This part of the report searches for the thickness of a film with (110) faces that gives FeRh (CsCl type) a mean nearest-neighbour distance of 2.56 Å, within 0.01 Å, based on calculations with MACE-MPA-0 in MACE. Only the settings 4.3, 8.5, 12.8 and 17 Å were available for the runs.

The first run, at 17 Å, gives 2.60 Å. Run one used an end setting and came out too high. That leaves settings on one side only. Next is 8.5 Å, which gives 2.58 Å. The last step went in the right direction but not far enough, so the next run was made further on at 4.3 Å, which gives 2.56 Å. Since this result lies within the tolerance, the search was complete after three runs.